# Using strain along [110] under uniaxial stress to adjust the density of BaO2 (I4/mmm)

Our task is to find the strain along [110] under uniaxial stress that brings the density of BaO2 (I4/mmm) to 5.881 g/cm³, within 0.004 g/cm³. Each trial is a calculation with PBEsol, run in VASP. Only a fixed set of settings can be run: -1.5, -0.75, 0, +0.75 and +1.5 %.

At −0.75 %, the starting point, the value comes out as 5.873 g/cm³. Here the result is too low. Since stretching a crystal usually lowers its density, we can tell where to look rather than guess. The next run uses −1.5 %, and it yields 5.894 g/cm³. The search ends without a match. The results for −1.5 % and −0.75 % bracket 5.881 g/cm³, yet neither falls within the tolerance. We keep −0.75 % as the closest, at 5.873 g/cm³. A linear estimate places the target near −1.04 %.